Task: which of 15 crystals that contain lithium has a longitudinal speed of sound of 3.1 km/s, within 0.2 km/s? We calculate the longitudinal speed of sound with PET-MAD-S 1.6 in UPET, one candidate at a time. The mean atomic mass of each candidate is already known. It is listed below.

| candidate | structure | mean atomic mass (u) |
|---|---|---|
| Li3SbTe4 | Cmmm | 81.6 |
| LiLu | CsCl type | 91.0 |
| LiF | rock salt | 13.0 |
| Na2LiSc3N3Cl3 | Cm | 28.0 |
| CaLi | CsCl type | 23.5 |
| Ba2Li2CS | P-6m2 | 55.4 |
| LiZnSb | half-Heusler | 64.7 |
| LiHg | CsCl type | 103.8 |
| LiInTe2 | P3m1 | 94.2 |
| Li4AgBr5 | R-3m | 53.5 |
| Li4Ag2BiSb | P4/nmm | 71.8 |
| Cs3RbLi2In2I12 | R3m | 112.5 |
| Li2BrCl | P4/mmm | 32.3 |
| Li5Zn | P-62m | 16.7 |
| LiSbTe2 | R-3m | 96.0 |

This rule holds for crystals that contain lithium in earlier results: if the mean atomic mass is higher, the longitudinal speed of sound is mostly lower. It guides the search.

The search begins with Cs3RbLi2In2I12, which gives 2.2 km/s. Too low. We move to a lower mean atomic mass and choose LiLu, whose mean atomic mass is 91.0 u. The result is 3.5 km/s. A linear estimate from the last two results gives a mean atomic mass of about 97.6 u. Among the crystals left, LiSbTe2 is nearest, at 96.0 u. It gives 3.2 km/s. So this crystal is the one we wanted. We stop.